Question: which of 10 crystals that contain gallium reaches a degree of spin polarisation near the Fermi level of 53 %, within 2 %? I answer it one calculation at a time, with r2SCAN in the unnamed plane-wave code. I start from the mean nearest-neighbour distances calculated earlier for each candidate.

```
candidate,mean nearest-neighbour distance (Å)
MnGaPt2 (Heusler),2.68
GaFe2Pt (F-43m),2.58
Sc2GaCo (P4/mmm),2.79
MnGaNiRh (Pmmm),2.56
GaInCuO4 (R3m),1.96
GaFe2Co (F-43m),2.48
TbYGa4 (P6/mmm),2.67
Mn5Al4Ga (P4/mmm),2.62
MnGaNi2 (Heusler),2.50
AlGaFe3 (R-3m),2.50
```

Earlier results for crystals that contain gallium show that those with a larger mean nearest-neighbour distance mostly have a lower degree of spin polarisation near the Fermi level. I use this to choose candidates.

MnGaNiRh comes first. It gives 8 %. Below target. The next choice is GaInCuO4, with a smaller mean nearest-neighbour distance of 1.96 Å, giving 93 %. The result is above the target, so the next pick has a larger mean nearest-neighbour distance. That is GaFe2Co, with 2.48 Å, and it gives 54 %. This crystal fits, which ends the search.